For Bi2TeSe2 (R-3m), which share of Se replaced by As gives a lattice parameter a of 4.2003 Å, within 0.0020 Å? I find out by running PBE+D3(BJ) calculations in Quantum ESPRESSO 7.5. I can only run the calculations at 0, 7.14, 12.5 and 25 %, so the answer must be picked from these settings.

At 25 %, the first result is 4.1867 Å. My first run already used a setting at one end of the range, and its value came out too low. That leaves only settings on one side, so I try 7.14 % next. It gives 4.2155 Å. According to a linear estimate from the last two runs, about 16.6 % should hit the target. The nearest available choice is 12.5 %. It yields 4.1992 Å. That is within the tolerance, which ends the search.